Among 11 crystals with the rock-salt structure that contain tellurium, one with a bulk modulus of 49.87 GPa (tolerance 0.70 GPa) is wanted. Candidates are calculated singly with PET-MAD-S 1.6 in UPET 0.3.1.

Earlier calculations give the following values of mean nearest-neighbour distance for the candidates.

```
candidate,mean nearest-neighbour distance (Å)
ZnTe,2.866
YTe,3.077
HgTe,3.051
GaTe,2.931
CdTe,3.045
CaTe,3.193
SnTe,3.193
PbTe,3.276
MgTe,2.977
InTe,3.118
GeTe,2.986
```

For crystals with the rock-salt structure that contain tellurium, earlier results link a larger mean nearest-neighbour distance to a lower bulk modulus in most cases. This trend guides which candidate is tried next.

1. For ZnTe, the first candidate, the calculated bulk modulus is 55.47 GPa.
2. Since the value is too high, we choose GaTe, whose mean nearest-neighbour distance is larger at 2.931 Å. The result is 55.39 GPa.
3. That is too high, so a crystal with a larger mean nearest-neighbour distance comes next: CdTe, with a mean nearest-neighbour distance of 3.045 Å. It gives 50.14 GPa.

CdTe meets the target of 49.87 GPa with 50.14 GPa, after three runs.